Calculations with PBEsol in VASP 6.6.1 are used to find the pressure at which the mean nearest-neighbour distance of AuSi4 (Ccce) comes to 2.4153 Å, allowing a deviation of 0.0030 Å. The available settings are restricted to 0, 2.5, 5 and 10 GPa, and no intermediate values can be computed.

A first calculation at 0 GPa yields 2.4511 Å. The value obtained so far is too high. Since pressure usually brings the atoms closer together, the next run is made at 2.5 GPa, which gives 2.4331 Å.

Drawing a straight line through the two most recent results, one expects the target at roughly 5.0 GPa. At 5 GPa, the nearest setting to this, the value is 2.4165 Å. This result agrees with the target of 2.4153 Å within the tolerance, and the search ends after three runs.